**Looking for the biaxial strain in the (0001) plane that gives Sc2Ge2Te5 (P-3m1) the wanted band gap**

At which biaxial strain in the (0001) plane does the band gap of Sc2Ge2Te5 (P-3m1) come to 0.661 eV, give or take 0.010 eV? We answer this with rVV10 runs in the unnamed code. The available settings are limited to -3, -2, -1 and 0 %, and the answer must be sought among these.

First run at -2 %: 0.550 eV. That is too low, and one run doesn't show which way to go, so we tried -3 % next. It gives 0.426 eV.

From a straight line through the two latest results, the target should be near -1.1 %. At -1 %, the closest option, the result is 0.655 eV. Close enough to 0.661 eV, so we're done.